Biaxial strain in the (001) plane as a control on the density of ZrTa5C6 (P2/m)

Using PBEsol in VASP, the biaxial strain in the (001) plane is varied until the density of ZrTa5C6 (P2/m) lies within 0.030 g/cm³ of 13.690 g/cm³. The available settings were limited to -3, -2, -1 and 0 %.

A first run is made at 0 % and gives 13.178 g/cm³. So far the result is too low, and because stretching a crystal usually lowers its density, the search moves to −2 %. There the calculation gives 13.529 g/cm³. The last two runs, joined by a straight line, point to about −2.9 %. The run is made at −3 %, the nearest available setting, with a result of 13.710 g/cm³. Here the target of 13.690 g/cm³ is met within the tolerance, after three runs in total.